## A target Debye temperature among crystals of space group C2/m that contain cobalt

Using PET-OMat-S in UPET 0.3.1, I calculate the Debye temperature of one candidate at a time until one of 13 crystals of space group C2/m that contain cobalt reaches 471.31 K, within 7.00 K. From earlier calculations I already know the volume per atom of each candidate:

| candidate | volume per atom (Å³) |
|---|---|
| Fe3CoPt4 | 13.87 |
| Fe5Co2 | 11.45 |
| Co2PtIr | 13.31 |
| Co3Ni | 10.82 |
| CoNi2Cu | 11.02 |
| Hf3Co4Ni2Si6 | 13.41 |
| Mn2Fe5Co | 11.28 |
| Co4NiSi10 | 12.84 |
| Co5Pd3 | 12.74 |
| MnCo3 | 10.91 |
| FeCo6Pt7 | 13.55 |
| V2Co3Cu3 | 11.53 |
| CrCo2CuO4 | 10.54 |

For crystals of space group C2/m that contain cobalt, earlier results suggest that the Debye temperature is mostly lower where the volume per atom is larger. I let this guide the search.

I begin the search with MnCo3 and obtain a Debye temperature of 511.79 K. Too high, so the next candidate should have a larger volume per atom. I pick V2Co3Cu3, with 11.53 Å³, which gives 447.90 K. A straight line through the last two results puts the target at a volume per atom of about 11.30 Å³. Of the crystals left, Mn2Fe5Co comes nearest, with 11.28 Å³, and it gives 468.50 K. That matches the target of 471.31 K, and I stop after three runs.